# Searching crystals of space group C222 for a target bulk modulus

This section looks for a crystal among 14 crystals of space group C222 whose bulk modulus is 134.36 GPa, within 4.00 GPa. Candidates are calculated one after another with PET-OMAD-S in UPET 0.3.1. The table below lists the formation energy of each candidate, taken from earlier calculations.

| candidate | formation energy (eV/atom) |
|---|---|
| AlGa2In3As6 | -0.257 |
| WMo2Si6 | -0.516 |
| AuPdSn8 | -0.205 |
| TiTa2NbSi8 | -0.626 |
| SrCa3Si8 | -0.426 |
| Al8Cu3Ir | -0.295 |
| AlIn4BAs6 | -0.096 |
| HfNb2Si6 | -0.634 |
| Hf2TiSi6 | -0.594 |
| ZrTaMo2Si8 | -0.542 |
| Ta3Si2Ge4 | -0.396 |
| Mg3CuAg4 | -0.141 |
| Sr3CaSi8 | -0.425 |
| PdPtSn8 | -0.313 |

The choice of candidates follows a pattern seen in earlier results for crystals of space group C222: a higher formation energy mostly comes with a lower bulk modulus.

1. First in line is Sr3CaSi8, with a bulk modulus of 57.24 GPa.
2. That is too low, so a crystal with a lower formation energy comes next: HfNb2Si6, with -0.634 eV/atom. It gives 153.11 GPa.
3. The last two results, joined by a straight line, point to a formation energy near -0.593 eV/atom. Next is Hf2TiSi6, whose formation energy of -0.594 eV/atom is the closest remaining. The result is 134.79 GPa.

That is within the tolerance: the crystal sought is Hf2TiSi6, with 134.79 GPa, found after three runs.